## The biaxial strain in the (001) plane at which Pd2SiGe (P2_1/m) reaches a chosen mean nearest-neighbour distance

At which biaxial strain in the (001) plane does Pd2SiGe (P2_1/m) have a mean nearest-neighbour distance of 2.4863 Å, within 0.0006 Å? To find out, we run PET-OMat-S calculations in UPET at several settings. Calculations are available only at -1.2, 0, +1.2 and +2.4 %, so the answer has to be chosen from among these settings.

A first calculation at 0 % yields 2.4773 Å.

As the value we have is too low, we use the fact that stretching a crystal usually moves its atoms apart to decide where to go next. This points to +2.4 %, for which the calculation gives 2.4862 Å. Since this lies within the tolerance of the target value, we stop here, having made two runs in total.